# Required thickness of a film with (11-20) faces for a target density of states near the Fermi level in AlP (NiAs type)

Task: find the thickness of a film with (11-20) faces at which the density of states near the Fermi level of AlP (NiAs type) reaches 0.35 states/eV per atom, within 0.01 states/eV per atom. Calculations use WC in FLEUR. Structures were not relaxed in these runs. They had been relaxed earlier with r2SCAN. Runs are possible at 5.4, 7.2, 8.9 and 10.7 Å only.

At 8.9 Å, the first calculation gives 0.22 states/eV per atom. The result falls short. A second setting is needed to see the slope. At 10.7 Å we get 0.21 states/eV per atom. Wrong direction. We move to the other side, to 7.2 Å. Result: 0.28 states/eV per atom. Moving the right way, but not yet there. Next run: 5.4 Å. It gives 0.35 states/eV per atom. This is within the tolerance. The search ends after four runs.